## Choosing one of the crystals of four elements by its net spin moment per atom

The question here was which of the 12 crystals of four elements reaches a net spin moment per atom of 0.307 μB to within 0.050 μB. I used PBE in GPAW and calculated the candidates one after the other.

I started from earlier calculations of the density of states near the Fermi level, which I collected for all candidates in this table:

| candidate | structure | DOS within 0.2 eV of the Fermi level (states/eV per atom) |
|---|---|---|
| FeCo2SnC | P4/mmm | 0.681 |
| HfTiCrN3 | P3m1 | 0.393 |
| VAl2BiO6 | R3 | 0.542 |
| Ba2NbRuO6 | P4/mmm | 0.258 |
| MnCo2RuSn2 | P-3m1 | 0.470 |
| MnFeCo2Ni4 | P-4m2 | 0.962 |
| MnFe3Co2Ni2 | Fmmm | 0.996 |
| MnFeNi5Pd | Amm2 | 0.699 |
| Mn6FeIrN2 | Fm-3m | 1.244 |
| TiNbPb2O6 | P4/mmm | 0.255 |
| ZrFePb2O6 | Fm-3m | 0.376 |
| Al2CoPtRu2 | P4mm | 0.760 |

I chose the next candidate based on earlier results for crystals of four elements, where a higher density of states near the Fermi level usually comes with a larger net spin moment per atom.

For TiNbPb2O6, the first candidate, I got a net spin moment per atom of 0.010 μB.

Because the result was too low, I looked for a higher density of states near the Fermi level and chose HfTiCrN3 at 0.393 states/eV per atom. I got 0.331 μB.

I took this crystal as the answer, having made two runs.